### Search over strain along [100] under uniaxial stress for a wanted volume per atom of Au4Br2N3Cl (C2)

At which strain along [100] under uniaxial stress does the volume per atom of Au4Br2N3Cl (C2) come to 20.68 Å³, within 0.02 Å³? Calculations with PBE, run in CP2K, are used to settle this. The available settings are -3, -1.5, 0, +1.5 and +3 %, and runs at any other setting are not possible.

The initial run is made at 0 % and returns 20.89 Å³. The latest result is too high. The next setting is taken from the side indicated by the fact that stretching a crystal usually gives it more volume, so the search proceeds to -1.5 %, where the value is 20.78 Å³. A linear estimate based on the last two runs gives about -2.9 %, and the run at the nearest available setting, -3 %, results in 20.68 Å³. This result lies within the tolerance around the target of 20.68 Å³, so the search stops here after three runs.